This part concerns PtS (P4_2/mmc). Using PET-OMAD-S calculations in UPET, I search for the pressure at which its lattice parameter a is 3.4386 Å, give or take 0.0070 Å. For this question I am limited to the settings 0, 2.5, 5, 7.5 and 10 GPa, and I cannot place runs between them.

At 5 GPa I get 3.4000 Å.

The value so far was too low. Since pressure usually shortens the lattice parameters, I moved to 2.5 GPa, on the side this points to, and obtained 3.4386 Å. This meets the target within the tolerance, so I concluded the search after two runs.